# Finding the pressure that gives LiZnAs (half-Heusler) a chosen change in volume per atom

This section looks for the pressure that gives LiZnAs (half-Heusler) a change in volume per atom of -9.7 %, allowing a tolerance of 0.5 %. The calculations were carried out with PBEsol in VASP. The calculations were limited to the settings 4, 8, 12 and 16 GPa. Any answer therefore refers to one of these values rather than to a point in between.

Starting at 12 GPa gives a value of -13.4 %.

This is too low, and one run does not show which way to go, so a second run was made at 16 GPa. It gives -16.3 %.

A straight line through the last two runs reaches the target at about 6.9 GPa. The nearest available setting is 8 GPa, which gives -10.0 %.

This is within the tolerance, so the search ended here.